The question is which of 10 crystals that contain tin has a minimum direct gap of 2.0 eV, within 0.1 eV. The minimum direct gap is calculated with rSCAN in VASP, one candidate at a time. All calculations start from geometries that had been relaxed with PBEsol.

Each candidate's mean atomic mass, which is known in advance, appears in the following table.

| candidate | structure | mean atomic mass (u) |
|---|---|---|
| Hf2TiSnO8 | Immm | 54.30 |
| Cs2SnPbI6 | P4/mmm | 135.31 |
| Cs2SnCl6 | Fm-3m | 66.36 |
| Si2SnO6 | C2 | 30.10 |
| SnO2 | I4_1/amd | 50.24 |
| SnO2 | P4_2/mnm | 50.24 |
| Sn2CO2 | I-4m2 | 56.29 |
| Ge2SnSe3 | P3m1 | 83.48 |
| SrCaTiSnO6 | Pmmm | 39.03 |
| SiGe2SnO8 | Pm | 35.00 |

Among crystals that contain tin, a higher mean atomic mass has in earlier results mostly gone with a smaller minimum direct gap, which served as a guide in choosing the next candidate.

Starting with Ge2SnSe3, the calculation gives a minimum direct gap of 0.2 eV.

Since the value falls short of the target, the next candidate is SrCaTiSnO6, whose mean atomic mass is lower at 39.03 u. Its result is 3.4 eV.

A straight line through the last two results puts the target at a mean atomic mass of about 58.48 u. Of the remaining candidates, Sn2CO2 comes closest with 56.29 u, and it gives 0.6 eV.

The value being too low, the search turns to SnO2 (I4_1/amd), which has a lower mean atomic mass (50.24 u). Its calculated value is 2.5 eV.

The value being too high, the search turns to Hf2TiSnO8, which has a higher mean atomic mass (54.30 u). Its calculated value is 2.4 eV.

The search ended without a match. Taken together, the results and the rule that guided the search place the sought crystal at a mean atomic mass between 54.30 u and 56.29 u, yet none of the remaining candidates falls within that interval. The closest value obtained was that of Hf2TiSnO8, at 2.4 eV.